## Setting the volume per atom of VP (NiAs type) through the share of P replaced by As

At which share of P replaced by As does the volume per atom of VP (NiAs type) reach 14.253 Å³, within 0.100 Å³? We answer this with optB88-vdW calculations in CP2K 2026.2. Calculations can be done at 0, 33.3, 50, 83.3 and 100 % only.

At 83.3 %, the first run gives 15.315 Å³. The value is too high, and the direction is not yet known. A run at 50 % gives 14.631 Å³. Drawing a straight line through the last two results gives about 32 %. At 33.3 %, the nearest setting, the result is 14.288 Å³. At 33.3 %, the result of 14.288 Å³ lies within tolerance of the target. The search ends here.